## Identifying a crystal of specified band gap among crystals of three elements

The task is to identify which of 14 crystals of three elements has a band gap of 15.3 eV, within 0.3 eV. The band gap is calculated with Hartree-Fock in VASP, one candidate at a time. Prior to these calculations, all structures were relaxed with r2SCAN.

For all candidates, the mean atomic mass is available in advance, as shown below.

| candidate | mean atomic mass (u) |
|---|---|
| Ba2SO (Pmma) | 80.68 |
| In3AsP2 (I-4m2) | 80.22 |
| ZnCdTe2 (P3m1) | 108.25 |
| MgZnTe2 (P3m1) | 86.22 |
| In5AsP4 (Imm2) | 77.29 |
| MgZn3O4 (R-3m) | 35.56 |
| NaAlO2 (P4_12_12) | 20.49 |
| ZrHfO4 (P-4m2) | 55.62 |
| KAlO2 (P4_12_12) | 24.52 |
| Zn3BeTe4 (P-43m) | 89.44 |
| LiAlO2 (P4_12_12) | 16.48 |
| BaTiO3 (R3m) | 46.64 |
| Ca2SO (Pmma) | 32.05 |
| Zn2CdS3 (Imm2) | 56.56 |

The choice of candidates is guided by earlier results for crystals of three elements, in which a higher mean atomic mass mostly accompanies a smaller band gap. The first calculation, for KAlO2, gives 13.8 eV. Since the result is too low, the search moves to a lower mean atomic mass. The candidate LiAlO2, whose mean atomic mass is 16.48 u, gives 15.2 eV. Accordingly, this is the crystal sought, and the search is concluded.